# Matching a target band gap within a set of crystals of space group C2

Here we search for a band gap of 0.60 eV, within 0.10 eV, among 11 crystals of space group C2. Candidates are calculated one at a time with PW91 in VASP 6.6.1. Before these calculations, all structures were relaxed with PBEsol.

The following table gives the known mean atomic mass for each candidate.

```
candidate	mean atomic mass (u)
LiAgP2S6	36.91
Na8Ti3SnO12	26.59
In2Au2S3O3	76.78
Na4TiSnO6	29.54
InTlTe5	136.74
Na8TiSn3O12	32.50
SiGeSn2O8	38.84
Al2GaIn4As7	79.10
TaNb3P4	72.95
Ga3In4As7	85.21
Al3In4As7	76.05
```

To choose the next candidate, we use a trend seen in earlier results for crystals of space group C2: those with a higher mean atomic mass mostly have a smaller band gap.

Our first run is for SiGeSn2O8, which gives 2.70 eV. The value is too high, so we choose Ga3In4As7, which has a higher mean atomic mass of 85.21 u. The calculation gives 0.00 eV. Fitting a straight line through the last two results, the target lies near a mean atomic mass of 74.91 u. So we try Al3In4As7, with a mean atomic mass of 76.05 u, and obtain 0.59 eV. We are within the tolerance now, so the search stops here with this crystal after three runs.